For AlIn2N3 (Cmc2_1), we look for the pressure at which the minimum direct gap equals 0.71 eV to within 0.02 eV. Each run uses PBE in GPAW. We can run the calculation at 0, 5, 10 and 20 GPa, but not at any other setting.

At 0 GPa, the first result is 0.52 eV. Run one was made at the edge of the available settings. Its value was too low, which leaves settings on one side only. Setting 10 GPa comes next and gives 0.72 eV. With this, the target is met and the search is complete. The runs suggest that exactly 0.71 eV corresponds to about 9.50 GPa.